**Tuning the volume per atom of MgCo6Ge6 (P6/mmm) by biaxial strain in the (10-10) plane**

The question addressed here is what biaxial strain in the (10-10) plane gives MgCo6Ge6 (P6/mmm) a volume per atom of 13.134 Å³, allowing a deviation of 0.010 Å³. It is answered by calculations with SevenNet-l3i5 in SevenNet. Results can be obtained at -0.5, 0, +0.5 and +1 %, but not at intermediate or further settings.

The first run, at 0 %, gives 13.205 Å³. So far the value is too high. It is known that stretching a crystal usually gives it more volume. The search therefore continues with -0.5 %, and the result is 13.133 Å³. This result is close enough to the target, within the stated tolerance, and the search ends at this point. By interpolation between the calculated points, the value 13.134 Å³ corresponds to approximately -0.493 %.